We look for the biaxial strain in the (10-10) plane that brings the volume per atom of Si7Sn5 (P3m1) to 25.513 Å³, allowing a deviation of 0.050 Å³. Each run uses PET-OMAD-S in UPET 0.3.1. Only the settings -1.6, -0.8, 0, +0.8 and +1.6 % are available for the runs, so the answer has to be one of these.

A first run is made at −0.8 %, and it gives 25.291 Å³. It is known that stretching a crystal usually gives it more volume. Since the value so far is too low, this points the search toward 0 %, and that setting gives 25.521 Å³. The search is therefore complete after two runs, with the result within the tolerance.